Finding the pressure that gives Si3P4 (P6_3/m) its target lattice parameter c

Task for Si3P4 (P6_3/m): tune the pressure until the lattice parameter c hits 3.6856 Å, within 0.0030 Å. All runs use PBE in GPAW 26.7.0. The setup allows runs at 0, 1, 2, 3 and 4 GPa and at no other settings.

We start at 3 GPa and get 3.6457 Å. We know that pressure usually shortens the lattice parameters. With the value too low, the next setting is 1 GPa, and it returns 3.6713 Å. The linear estimate from the last two runs points to -0.1 GPa. We run at 0 GPa, the closest setting we have, and get 3.6851 Å. The value is close enough to 3.6856 Å, so the search closes after three runs.